This section seeks the biaxial strain in the (0001) plane at which MgPbSeS (P-6m2) attains a minimum direct gap of 1.573 eV, to within 0.010 eV, using HSE06@PBE as implemented in GPAW 26.7.0. Structural relaxation had been performed earlier with PBEsol, and the resulting crystal structures were used as they were. Calculations are available only at -0.8, 0, +0.8 and +1.6 %, so the answer can be given only in terms of these settings.

The first setting tried is 0 %, which gives 1.479 eV. The result falls short of the target, and because one run gives no indication of direction, a second run at +0.8 % is needed. It returns 1.394 eV. A linear estimate from the two latest runs gives about -0.88 % for the target, and the nearest available setting, -0.8 %, produces 1.569 eV. This falls within the tolerance around the target of 1.573 eV, so the search closes after three runs.

The runs described above are collected in the table below, in the order in which they were carried out.

| strain (%) | minimum direct gap (eV) |
|---|---|
| 0 | 1.479 |
| 0.8 | 1.394 |
| -0.8 | 1.569 |